Among 9 crystals that contain tellurium, find one with a Fermi velocity of 5.9 ×10⁵ m/s to within 0.2 ×10⁵ m/s. Each candidate needs its own LDA calculation in CP2K 2026.2.

Below is the mean nearest-neighbour distance for each candidate. These values come from earlier calculations.

```
candidate          mean nearest-neighbour distance (Å)
ScTe (rock salt)                                2.8776
FeTe (rock salt)                                2.6792
Zn2TeSe (R-3m)                                  2.6796
MgHgTeSe (P4/mmm)                               2.8749
ZnTe (NiAs type)                                2.8245
CrTe2 (P-3m1)                                   2.6493
MnFeTeSe (Pmm2)                                 2.4045
HgTe (rock salt)                                2.9894
YTe (rock salt)                                 3.0142
```

Earlier results for crystals that contain tellurium show a pattern. Those with a larger mean nearest-neighbour distance mostly have a higher Fermi velocity. This guides our choice. First up is FeTe, with a result of 2.3 ×10⁵ m/s. Too low. The next candidate should have a larger mean nearest-neighbour distance. We take YTe (3.0142 Å), which gives 8.4 ×10⁵ m/s. A straight line through the last two results puts the target at a mean nearest-neighbour distance of about 2.8769 Å. Of the candidates left, ScTe comes nearest, at 2.8776 Å, and it gave 5.9 ×10⁵ m/s. This is the crystal we were looking for.